## Finding a crystal with a wanted minimum optical phonon frequency among crystals with the hcp structure

This search goes through 8 crystals with the hcp structure looking for a minimum optical phonon frequency of 74 cm⁻¹ within 4 cm⁻¹. The minimum optical phonon frequency of each candidate comes from a separate WC calculation in SIESTA. The table below lists the mean nearest-neighbour distance of each candidate, taken from earlier calculations.

\begin{tabular}{lr}
\hline
candidate & mean nearest-neighbour distance (Å) \\
\hline
Ni & 2.4517 \\
Rh & 2.6746 \\
Co & 2.4460 \\
Sc & 3.1702 \\
Zr & 3.1572 \\
Lu & 3.3228 \\
Ti & 2.8435 \\
Li & 3.0576 \\
\hline
\end{tabular}

Earlier results for crystals with the hcp structure show that those with a larger mean nearest-neighbour distance mostly have a lower minimum optical phonon frequency. This guides which candidate to try next.

1. We start with Ni, which gives 165 cm⁻¹.
2. Too high, so we pick a candidate with a larger mean nearest-neighbour distance. Sc has 3.1702 Å and gives 134 cm⁻¹.
3. We need to come down, so we try Lu, whose mean nearest-neighbour distance of 3.3228 Å is larger. The calculation gives 75 cm⁻¹.

This crystal meets the target within the tolerance. The search took three runs in total.